The effective hole mass across crystals that contain germanium and a match to the target

Here is how I searched 12 crystals that contain germanium for an effective hole mass of 2.5 mₑ, to within 0.1 mₑ. Each candidate was calculated separately with rev-vdW-DF2 in Quantum ESPRESSO.

I already had the band gap of every candidate from previous calculations, listed below.

<table>
<tr><th>candidate</th><th>structure</th><th>band gap (eV)</th></tr>
<tr><td>Ge4Se3S</td><td>P2_1</td><td>0.785</td></tr>
<tr><td>GeSnS2</td><td>Cc</td><td>1.028</td></tr>
<tr><td>BaGeBr4</td><td>P4/nmm</td><td>2.287</td></tr>
<tr><td>GeBiSbTe4</td><td>P2/m</td><td>0.378</td></tr>
<tr><td>Zn2Ge3Sn3O8</td><td>P4mm</td><td>0.978</td></tr>
<tr><td>Ge3SnCl8</td><td>P-6m2</td><td>1.964</td></tr>
<tr><td>BaGeF4</td><td>P4/nmm</td><td>3.997</td></tr>
<tr><td>GeSnBi4Te8</td><td>C2/m</td><td>0.396</td></tr>
<tr><td>TlGeF3</td><td>P2_1/m</td><td>3.331</td></tr>
<tr><td>GeF2</td><td>P2_12_12_1</td><td>4.118</td></tr>
<tr><td>Ge4Te3Se</td><td>Pm</td><td>0.329</td></tr>
<tr><td>Ge4TeSe3</td><td>P4mm</td><td>0.362</td></tr>
</table>

For crystals that contain germanium, previous results suggest that a larger band gap tends to mean a larger effective hole mass, and I picked candidates accordingly.

1. The first crystal I calculated was Zn2Ge3Sn3O8, which gave 1.9 mₑ.
2. Too low. Next I took BaGeBr4, whose band gap is larger (2.287 eV), and got 0.9 mₑ.
3. BaGeBr4 went the wrong way, contrary to what I expected from its band gap. So band gap is only part of the picture, and I continued. As the last result was too low, the search moved to a larger band gap and took GeF2 (4.118 eV), giving 2.4 mₑ.

GeF2 meets the target with 2.4 mₑ. It took three runs.